For TiSi3O8 (P3m1), the task is to tune the biaxial strain in the (10-10) plane until the mean nearest-neighbour distance is 1.653 Å to within 0.001 Å. The calculations were done with SevenNet-l3i5 in SevenNet. Only 0, +1.5, +3 and +4.5 % are available as settings for the runs, so intermediate values can't be checked directly.

First run: 0 %, giving 1.636 Å.
As the value is too low and stretching a crystal usually moves its atoms apart, the search shifts to +3 %. That run gave 1.649 Å.
A straight-line fit to the last two runs points to about +3.9 %. The nearest setting is +4.5 %, with a result of 1.656 Å.
That's where the search stops, with no setting inside the tolerance. The target, 1.653 Å, lies between what +3 % and +4.5 % give, and those two are neighbours. +4.5 % is the closer of the pair at 1.656 Å, and linear interpolation puts the crossing near +3.9 %.